We search among 16 crystals of space group I-4m2 for one with a maximum zone-centre phonon frequency without LO shift of 741 cm⁻¹ within 20 cm⁻¹, computing one candidate after the other with PBEsol in Quantum ESPRESSO.

From earlier calculations we already know the bulk modulus of every candidate. The table collects these values.

```
candidate   bulk modulus (GPa)
Al2GaSb2As                  59
Al3As2P                     77
Ga2InSbAs2                  58
AlIn4Sb5                    45
Al2GaSbP2                   73
Al2GaAsP2                   81
ScAl2N3                    179
Sc2AlN3                    162
SiGe9                       70
AlIn4P5                     71
MgZn2O3                    137
Al3AsP2                     82
ZnHg2Te3                    45
Ga2InSb3                    49
AlIn2AsP2                   69
GaB2P3                     132
```

For crystals of space group I-4m2, earlier results link a higher bulk modulus mostly to a higher maximum zone-centre phonon frequency without LO shift. We pick candidates with this in mind.

We start with MgZn2O3, which gives 578 cm⁻¹.

We need a higher bulk modulus and take ScAl2N3, with 179 GPa. It returns 745 cm⁻¹.

With this the target 741 cm⁻¹ is reached, and this crystal is our answer. The search uses two runs.